The aim is to find, among 11 crystals that contain phosphorus, a crystal whose band gap is 0.98 eV to within 0.04 eV. Candidates are calculated one after another using PBE+rVV10L in VASP. The crystal structures had been relaxed beforehand with PBEsol. The candidates and their mean atomic mass, which is already known, are given below.

| candidate | mean atomic mass (u) |
|---|---|
| TaNbP2 (Pc) | 83.95 |
| TaNb3P4 (Cc) | 72.95 |
| Ca3Ag3As2P (P-6) | 69.41 |
| Al2SbP (P-4m2) | 51.67 |
| Ga2In4As3P3 (Cm) | 76.37 |
| ZrCuSiP (P4/nmm) | 53.46 |
| Al2Ga3InAs4P2 (Cm) | 61.63 |
| TaNb3P4 (C2) | 72.95 |
| Li3PO4 (I4/mmm) | 14.47 |
| InP (wurtzite) | 72.90 |
| AlBP2 (P-4m2) | 24.93 |

The selection is guided by a trend seen in earlier results for crystals that contain phosphorus: those with a higher mean atomic mass tend to have a smaller band gap.

1. Calculation begins with InP, which gives 0.72 eV.
2. Being too low, the last result points to a lower mean atomic mass. Al2Ga3InAs4P2, with 61.63 u, is calculated next and gives 0.98 eV.

With this result inside the tolerance, the crystal is identified and the search stops.